# Search over share of C replaced by N for a chosen mean nearest-neighbour distance of HfC (rock salt)

I want the share of C replaced by N that brings the mean nearest-neighbour distance of HfC (rock salt) to 2.2615 Å, within 0.0030 Å, and I find it through PBEsol calculations in VASP 6.6.1. The available settings are 0, 25, 50, 75 and 100 %. I cannot run the calculation at any other value.

My first run is at 0 % and gives 2.3025 Å. Because the first run, at the end of the range, gave a value that was too high, I could only move in one direction. I chose 25 % and obtained 2.2886 Å. Drawing a straight line through the last two points, I expect the target at about 74 %. The run at 75 %, the nearest setting, gives 2.2597 Å. With that, the target is met and no further runs are needed.